The mean nearest-neighbour distance of AuSn (NiAs type) is to be brought to 2.7947 Å, within 0.0020 Å, by choosing the thickness of a film with (10-10) faces. PBE calculations in VASP are used. Runs can be made at 3.8, 7.6, 11.5 and 15.3 Å only.

The search starts at 7.6 Å. This gives 2.8323 Å. This lies above the target. To find the direction, a run at 3.8 Å follows. It yields 2.7956 Å. The value is within the tolerance of the target, so the search stopped.